# Screening crystals of space group R3c that contain oxygen for a given formation energy

We search 8 crystals of space group R3c that contain oxygen for a formation energy of −2.514 eV/atom, within 0.070 eV/atom. Each candidate is calculated in turn with WC in SIESTA. Earlier calculations give the volume per atom of each candidate. The table lists these values.

```
candidate  volume per atom (Å³)
BiFeO3                   12.122
Ag3AsO3                  13.921
MnRuO3                   10.014
AlBiO3                   10.974
LiTaO3                   10.545
Ag3PO3                   13.283
RuBiO3                   11.932
AlGaO3                    9.210
```

In earlier results for crystals of space group R3c that contain oxygen, the volume per atom and the formation energy mostly rise together. A larger volume per atom thus points to a higher formation energy. This guides the choice.

1. For RuBiO3, the first candidate, the formation energy is −1.145 eV/atom.
2. This is too high. So a crystal with a smaller volume per atom is next: AlGaO3, with a volume per atom of 9.210 Å³. It gives −2.542 eV/atom.

This is the crystal that was sought.